Calculations with LAMMPS at the rigid-ion Morse level are used to find the share of Ti replaced by Sn at which MgTi2O5 (Cmcm) has a density of 3.6 g/cm³ ± 0.1 g/cm³. The permitted settings are 0, 25, 50, 75 and 100 %. No other values can be requested.

The first run, at 75 %, gives 5.0 g/cm³.

The result is too high. A second point at 25 % is needed to establish the direction. It gives 4.1 g/cm³.

The value moved toward the target but did not reach it, so 0 % is tried next. It gives 3.6 g/cm³.

The result matches 3.6 g/cm³ within the tolerance. The search ends after three runs.